This search looks among 11 crystals that contain phosphorus for a band gap of 3.488 eV within 0.100 eV. Each candidate is calculated in turn with LAK in VASP. These results rest on structures relaxed earlier with r2SCAN. The mean atomic mass is already known for each candidate and is listed below.

\begin{tabular}{lrr}
\hline
candidate & structure & mean atomic mass (u) \\
\hline
P3N5 & Imm2 & 20.37 \\
Al2In4PN5 & P3m1 & 51.19 \\
In6BAs2P5 & I4mm & 71.75 \\
Al2GaAsP2 & Cm & 43.43 \\
AlIn2SbP2 & Imm2 & 73.39 \\
RbSn2P3O12 & R-3 & 33.77 \\
Al6AsP5 & Cm & 32.64 \\
InP3 & R-3m & 51.94 \\
Al2Ga5Sb4P3 & R3m & 70.18 \\
AlGaIn3P5 & R3m & 59.60 \\
LaPd2AsP & I4mm & 91.53 \\
\hline
\end{tabular}

For crystals that contain phosphorus, earlier results indicate that band gap mostly falls where mean atomic mass is higher. The search uses this to pick candidates. Starting with Al2GaAsP2, the calculation gives 2.160 eV. Too low. Next is P3N5, whose mean atomic mass of 20.37 u is lower, with a result of 3.546 eV. With this result the crystal that was looked for has been found.